## Selection from crystals that contain lead by shear modulus

Using r2SCAN in the unnamed code, we calculate the shear modulus of 12 crystals that contain lead in sequence until one reaches 32.6 GPa within 2.0 GPa.

Below, each candidate is given with its volume per atom from prior calculations.

| candidate | volume per atom (Å³) |
|---|---|
| CsPbCl3 (cubic perovskite) | 36.6 |
| RhPb (NiAs type) | 20.6 |
| Sn3PbSeS3 (P4/mmm) | 25.8 |
| SnPbO3 (cubic perovskite) | 13.5 |
| ZnCdPbO4 (Pmma) | 13.5 |
| SnPb2S3 (P-3m1) | 26.0 |
| Sn9Pb3O16 (C222) | 17.6 |
| ZrTiPb2O6 (P4mm) | 13.7 |
| NbPbO3 (cubic perovskite) | 13.4 |
| GePb (wurtzite) | 31.8 |
| BaPbO3 (cubic perovskite) | 15.8 |
| GePb4Te5 (R-3m) | 33.2 |

Among crystals that contain lead, previous calculations indicate that those with a larger volume per atom tend to have a lower shear modulus. The search uses this trend.

1. Starting with SnPbO3, we obtain a shear modulus of 92.8 GPa.
2. Since the value lies above the target, we choose GePb4Te5, a crystal with a larger volume per atom (33.2 Å³). It returns 28.8 GPa.
3. A linear estimate from the last two results places the target near a volume per atom of 32.0 Å³. The closest remaining candidate, GePb at 31.8 Å³, yields 23.6 GPa.
4. Against expectation, the value for GePb moved away from the target, showing that volume per atom is not all that counts. To raise the result, the search moves to a smaller volume per atom with SnPb2S3 (26.0 Å³), which gives 32.7 GPa.

This crystal meets the target of 32.6 GPa within the tolerance, so the search stops here.